**Finding a crystal with a chosen volume per atom among crystals that contain silicon**

Our task is to find, among 12 crystals that contain silicon, a crystal with a volume per atom of 15.00 Å³, within 0.60 Å³. Each candidate gets its own r2SCAN calculation in VASP.

The mean atomic mass is known for each crystal, and we list it below:

| candidate | structure | mean atomic mass (u) |
|---|---|---|
| SiPb2 | fluorite | 147.49 |
| Si5Ge4C5 | Cm | 35.07 |
| Ni4Si3Ge | R3 | 48.96 |
| Si5Ge6Sn | Cm | 57.91 |
| ZrNbRu2Si2 | Pm | 73.74 |
| SiSn | Pmma | 73.40 |
| ZrMoSiGe | Pmmm | 71.97 |
| HfNiSi | half-Heusler | 88.42 |
| Zr2TiWSi4 | Pm | 65.81 |
| Ti5AlSiC3 | R3m | 33.04 |
| HfSiCN | Cm | 58.15 |
| Ti3Pd3Si2Ge | P-62m | 65.74 |

If we look at earlier results for crystals that contain silicon, a higher mean atomic mass mostly comes with a larger volume per atom. We choose the next candidate with that in mind. We begin with HfSiCN and get 11.02 Å³. That lands too low. We choose SiSn, which has a higher mean atomic mass of 73.40 u, and get 27.05 Å³. We take a linear estimate through the last two results: a mean atomic mass of about 61.94 u. The best match left is Ti3Pd3Si2Ge, at 65.74 u, which gives 15.11 Å³. This crystal fits 15.00 Å³, and the search ends here after three runs.